Matching the c-axis Drude plasma energy of Ga3Pt2 (P-3m1) to a goal through the biaxial strain in the (0001) plane

Using PBEsol in the unnamed code, we look for the biaxial strain in the (0001) plane that brings the c-axis Drude plasma energy of Ga3Pt2 (P-3m1) to 4.28 eV, with a tolerance of 0.03 eV. The available settings are limited to -0.75, 0, +0.75 and +1.5 %.

We start at 0 % and get 4.01 eV. Since the value is too low and one run shows no direction, we add a run at +1.5 %. It comes out at 4.39 eV. From a straight line through the previous two runs, the estimate is about +1.07 %. The next run is at +0.75 %, as near to it as we can get, giving 4.22 eV. Here the search finds no suitable setting. Neighbours +0.75 % and +1.5 % give results on either side of 4.28 eV, and both are outside the tolerance. The best we can do is +0.75 %, at 4.22 eV. Interpolating in a straight line between the two results, the target would be reached at about +1.01 %.

Here is a summary of all the runs above, kept in the order in which they were carried out.

| strain (%) | c-axis Drude plasma energy (eV) |
|---|---|
| 0 | 4.01 |
| 1.5 | 4.39 |
| 0.75 | 4.22 |